The question is which of 11 crystals of space group R3m has an effective hole mass of 0.12 mₑ, within 0.03 mₑ. The effective hole mass is calculated for one candidate at a time with AM05 in SIESTA 5.4.2. For the structures themselves, a relaxation with PBEsol was done first, and these calculations start from it.

Here is the band gap for each candidate, taken from earlier calculations:

\begin{tabular}{lr}
\hline
candidate & band gap (eV) \\
\hline
Si9Ge5 & 0.394 \\
Zn5Te2Se2S & 0.615 \\
YSc4In2N7 & 0.677 \\
SiC & 1.859 \\
VGaC2 & 0.526 \\
YSc3InN5 & 0.439 \\
ZrTiPb2O6 & 2.569 \\
SiGe & 0.532 \\
VAlC2 & 0.825 \\
Al2GaIn2As5 & 0.307 \\
VInC2 & 0.624 \\
\hline
\end{tabular}

Earlier results show that, for crystals of space group R3m, those with a larger band gap mostly have a larger effective hole mass. The choice of candidates follows this.

Starting with YSc4In2N7, the calculated effective hole mass is 0.40 mₑ. That is too high, so the next candidate should have a smaller band gap: Al2GaIn2As5, with 0.307 eV. It gives 0.11 mₑ. With 0.11 mₑ, Al2GaIn2As5 is within tolerance, and the search stops after two runs.